At which biaxial strain in the (100) plane does the volume per atom of ZrHf3O8 (I-42m) reach 11.951 Å³, within 0.040 Å³? We answer this with a series of PBE calculations in Quantum ESPRESSO. Because the runs could be performed only at -1.5, 0, +1.5 and +3 %, the search for the wanted value is restricted to these settings.

Starting at -1.5 %, the calculation returns 11.113 Å³. The value so far was too low. Because stretching a crystal usually gives it more volume, the next run used +1.5 %, which gave 11.663 Å³.

Drawing a straight line through the last two results places the target near +3.1 %. The run at +3 %, the nearest possible setting, gives 11.957 Å³. This lies within the tolerance, so the search ends here.

All of these runs are collected in the following table in the order in which they were carried out.

| strain (%) | volume per atom (Å³) |
|---|---|
| -1.5 | 11.113 |
| 1.5 | 11.663 |
| 3 | 11.957 |